# Looking through films that contain arsenic for the required ionisation energy

Among 11 films that contain arsenic, I am looking for one with an ionisation energy of 9.1 eV, within 0.1 eV. I calculate the ionisation energy one candidate at a time with PBE in GPAW.

Earlier calculations already provide the band gap of each candidate. I list these values here.

| candidate | crystal structure | film | band gap (eV) |
|---|---|---|---|
| Ga2BAs3(11-20) | P3m1 | 3.9 Å | 1.661 |
| AlGa2SbAs2(010) | Imm2 | 18.8 Å | 0.591 |
| Ga3AlAs4(010) | Cm | 8.2 Å | 1.113 |
| Al3SbAs2(010) | Imm2 | 12.5 Å | 0.627 |
| Ga3As2P(11-20) | P3m1 | 3.9 Å | 1.748 |
| RbAsF6(11-20) | R-3 | 3.9 Å | 5.378 |
| GaBAs2(11-20) | P3m1 | 7.4 Å | 0.938 |
| Ga3Sb2As(010) | Imm2 | 12.9 Å | 0.345 |
| AlInSbAs(11-20) | R3m | 3.9 Å | 1.091 |
| Li2Zn2AsP(11-20) | R3m | 8.3 Å | 1.153 |
| Al4SbAsP2(010) | Cm | 10.1 Å | 0.704 |

To choose the next candidate, I relied on earlier results for films that contain arsenic: in these, a larger band gap mostly comes with a higher ionisation energy.

The first candidate is Ga3AlAs4(010), with an ionisation energy of 5.1 eV. The value is below the target. I therefore chose RbAsF6(11-20), with its larger band gap of 5.378 eV, and got 9.1 eV. This is the crystal I was looking for, so the search ends after two runs.